Screening crystals that contain titanium for a target formation energy

I looked for a formation energy of -0.88 eV/atom, within 0.06 eV/atom, among 8 crystals that contain titanium. Each candidate was calculated in turn, using PET-OMat-S in UPET.

These are the mean nearest-neighbour distances from earlier calculations, one per candidate.

<table>
<tr><th>candidate</th><th>structure</th><th>mean nearest-neighbour distance (Å)</th></tr>
<tr><td>MgZr2TiBi2</td><td>Immm</td><td>2.993</td></tr>
<tr><td>Hf2Ti2NbN5</td><td>R3m</td><td>2.189</td></tr>
<tr><td>TiCo2MoSi2</td><td>Pmc2_1</td><td>2.366</td></tr>
<tr><td>Ti2ZnPd</td><td>P4mm</td><td>2.699</td></tr>
<tr><td>ZrHf2TiN4</td><td>Cm</td><td>2.220</td></tr>
<tr><td>TiRh4W</td><td>F-43m</td><td>2.672</td></tr>
<tr><td>Ti4NiPt3Si4</td><td>P-43m</td><td>2.472</td></tr>
<tr><td>TiMoGe4</td><td>P4/mmm</td><td>2.724</td></tr>
</table>

For crystals that contain titanium, earlier results show a clear trend. A larger mean nearest-neighbour distance usually means a higher formation energy. So I picked candidates with that in mind.

The first candidate was Ti2ZnPd. Its formation energy came out at -0.42 eV/atom.

The result was above the target. So I went to a smaller mean nearest-neighbour distance and chose Ti4NiPt3Si4 (2.472 Å). That gave -0.89 eV/atom.

This one fits, so I stopped here.